The aim is to find the strain along [100] under uniaxial stress at which the transverse strain of Mn7FeNi8 (Fmmm) reaches -0.24 %, within 0.04 %. Calculations with PBE in the unnamed code are used. Results can be obtained for -1, -0.5, +0.5 and +1 %, but not for intermediate or other settings.

The first run, at +1 %, gives -0.46 %. The current value is too low, and a crystal that is stretched in one direction usually shrinks across it. The search therefore moves to +0.5 %, which yields -0.23 %. The result meets the target of -0.24 % within tolerance, so the search stops here, after two runs.